Locating the share of Sb replaced by As at which AlGaIn2Sb4 (R3m) reaches the wanted volume per atom

Task for AlGaIn2Sb4 (R3m): tune the share of Sb replaced by As until the volume per atom hits 25.3 Å³, within 0.3 Å³. All runs use PET-OMAD-S in UPET 0.3.1. The setup allows runs at 0, 25, 62.5, 75 and 100 % and at no other settings.

Starting point 25 %. Result: 30.0 Å³. Above target, direction unknown. Second run at 62.5 %: 27.7 Å³. Right direction, too short a step. The next run at 75 % gives 26.9 Å³. From the last two runs a straight line gives roughly 100 %. We take 100 % as the nearest setting. Result: 25.5 Å³. The result falls within the tolerance, and the search ends.